Among 13 films with (001) faces, we look for an electron affinity of 1.69 eV within 0.10 eV, calculating one candidate after another with r2SCAN in GPAW 26.7.0. Below is the band gap of each candidate, as obtained in earlier calculations.

| candidate | crystal structure | film | band gap (eV) |
|---|---|---|---|
| PtSnSe(001) | P2_13 | 12.7 Å | 0.6 |
| LiBr(001) | rock salt | 8.3 Å | 5.7 |
| MgSe(001) | rock salt | 5.4 Å | 3.1 |
| AlAs(001) | Pa-3 | 3.5 Å | 2.2 |
| BaBr2(001) | Pnma | 9.9 Å | 5.2 |
| MgC2(001) | I4/mmm | 14.1 Å | 2.5 |
| BaSe(001) | rock salt | 16.7 Å | 2.3 |
| NaBF4(001) | Cmcm | 3.5 Å | 8.6 |
| Pb3TeSe2(001) | Immm | 13.2 Å | 1.2 |
| NaReO4(001) | I4_1/a | 11.5 Å | 3.8 |
| MgGeO3(001) | Pnma | 5.0 Å | 2.9 |
| MgH2(001) | rutile | 4.5 Å | 3.7 |
| YVO4(001) | I4_1/a | 5.6 Å | 3.5 |

The choice is guided by earlier results for films with (001) faces: where the band gap is larger, the electron affinity is mostly smaller. First, MgC2(001): the result is 4.52 eV. To bring the value down, the next candidate has a larger band gap. This is LiBr(001) at 5.7 eV, giving 1.24 eV. A linear estimate from the last two results gives a band gap of about 5.3 eV. The closest remaining candidate is BaBr2(001), at 5.2 eV, which yields 1.63 eV. The result is close enough to 1.69 eV, and this crystal completes the search.